### Finding the biaxial strain in the (001) plane that gives Zr2HfNbO8 (P-4m2) a chosen strain normal to the plane

We want the strain normal to the plane of Zr2HfNbO8 (P-4m2) to come to -0.403 %, within 0.080 %, and ask which biaxial strain in the (001) plane achieves this. The answer comes from PET-OMAD-S calculations in UPET 0.3.1. We can carry out runs at -1.5, -0.75, +0.75 and +1.5 % and at no other settings.

The search opens with a run at -1.5 %, which gives 0.861 %. So far the value is too high. Physics gives a clear hint here: a crystal that is stretched in a plane usually gets thinner across it. Following that hint, we move to -0.75 % and obtain 0.415 %.

Drawing a straight line through the last two results, we expect the target at roughly +0.63 %. We run at +0.75 %, the closest available setting, and obtain -0.375 %. The search is finished, since this value is close enough to -0.403 %. It took three runs.